Which of 9 films with (010) faces has an ionisation energy of 6.8 eV, within 0.1 eV? To answer this, I calculated the ionisation energy of one candidate after another with PBEsol in GPAW. Each candidate's mean nearest-neighbour distance was already available from earlier calculations. I list them here.

| candidate | crystal structure | film | mean nearest-neighbour distance (Å) |
|---|---|---|---|
| BaPCl(010) | Cc | 4.7 Å | 2.530 |
| Al2In3SbAs4(010) | Cm | 6.4 Å | 2.545 |
| Cs2HfS3(010) | P2_1/m | 3.9 Å | 2.713 |
| Rb2S(010) | Pnma | 7.6 Å | 3.111 |
| Al4GaAs5(010) | Cm | 6.0 Å | 2.450 |
| Si2P2S(010) | Cmc2_1 | 6.3 Å | 2.208 |
| CuAgSnSe3(010) | Cm | 4.1 Å | 2.398 |
| PbCO3(010) | Pnma | 7.7 Å | 1.517 |
| AlBN2(010) | Pmc2_1 | 5.0 Å | 1.638 |

Among films with (010) faces, a larger mean nearest-neighbour distance has mostly gone with a lower ionisation energy in earlier results, and I chose candidates accordingly.

1. The ionisation energy of Al2In3SbAs4(010), the first candidate, is 5.1 eV.
2. Since the result falls short of the target, the next candidate has a smaller mean nearest-neighbour distance. I took AlBN2(010) (1.638 Å) and obtained 5.2 eV.
3. Because this is too low, I picked PbCO3(010) next, with a smaller mean nearest-neighbour distance (1.517 Å). The calculation yields 6.9 eV.

The search therefore ends here, with this crystal as the one sought.